Target: a mean nearest-neighbour distance of 1.9640 Å (tolerance 0.0020 Å) for TaNbO5 (P2_1/m), to be reached by adjusting the biaxial strain in the (001) plane. Method PBE, code VASP. Runs are possible at -1.5, 0, +1.5 and +3 % only.

A first calculation at 0 % yields 1.9311 Å.

Because stretching a crystal usually moves its atoms apart, a value that is too low calls for a move toward +3 %. That run gives 1.9644 Å.

This is within the tolerance, and the search ends after two runs.

An interpolation between the runs gives about +2.96 % for exactly 1.9640 Å.